Goal: find one of 9 crystals of space group F-43m with a formation energy of −0.343 eV/atom, within 0.040 eV/atom. Candidates are calculated one by one with MS-B86bl in VASP 6.6.1.

The table lists the volume per atom of each candidate from earlier calculations.

| candidate | volume per atom (Å³) |
|---|---|
| HfTaAl4 | 16.445 |
| TiAlCuPt | 14.316 |
| SiSn6O8 | 18.784 |
| TiAlCuIr | 13.960 |
| ZrNi4Cu | 12.338 |
| SiGe6O8 | 16.860 |
| ZrZnNi4 | 12.621 |
| TiAlNiCu | 13.013 |
| SiPb6O8 | 20.766 |

In earlier results for crystals of space group F-43m, the volume per atom and the formation energy mostly move in opposite directions. A larger volume per atom points to a lower formation energy. This guides the search. The first candidate is SiSn6O8. Its formation energy comes out as −1.442 eV/atom. Too low. We pick a candidate with a smaller volume per atom, ZrNi4Cu (12.338 Å³). The result is −0.365 eV/atom. This crystal is the match. The search took two runs.